r2SCAN calculations in VASP 6.6.1, one candidate at a time, are used to find which of 11 crystals that contain gallium reaches a volume per atom of 14.368 Å³ within 0.700 Å³. The mean atomic mass, already known, is listed for each candidate:

<table>
<tr><th>candidate</th><th>structure</th><th>mean atomic mass (u)</th></tr>
<tr><td>AlGaO3</td><td>R3c</td><td>29</td></tr>
<tr><td>AlGaTeS2</td><td>Pmm2</td><td>58</td></tr>
<tr><td>GaInSbAs</td><td>P4mm</td><td>95</td></tr>
<tr><td>Al2GaInS6</td><td>R3</td><td>43</td></tr>
<tr><td>GaInSb2</td><td>P-4m2</td><td>107</td></tr>
<tr><td>AlGaIn2As2P2</td><td>Fmm2</td><td>67</td></tr>
<tr><td>GdGa3O6</td><td>C2/m</td><td>46</td></tr>
<tr><td>VGaC2</td><td>P6_3mc</td><td>36</td></tr>
<tr><td>GaCd2AgSe4</td><td>I-42m</td><td>90</td></tr>
<tr><td>LuAlGa2O6</td><td>R3</td><td>44</td></tr>
<tr><td>CaGa2Se4</td><td>I-4</td><td>71</td></tr>
</table>

The choice is guided by earlier results for crystals that contain gallium: those with a higher mean atomic mass mostly have a larger volume per atom.

The calculation begins with GaInSb2 and yields 32.003 Å³.

Too high. A lower mean atomic mass is needed, so GdGa3O6 (mean atomic mass 46 u) is calculated, giving 12.563 Å³.

From a straight line through the last two points, the target lies at a mean atomic mass near 52 u. We calculate AlGaTeS2 (58 u) and obtain 25.826 Å³.

The search ends without a match. The results so far and the guiding rule place the wanted mean atomic mass between 46 u and 58 u, but no untried candidate falls in this interval. The closest result is that of GdGa3O6, at 12.563 Å³.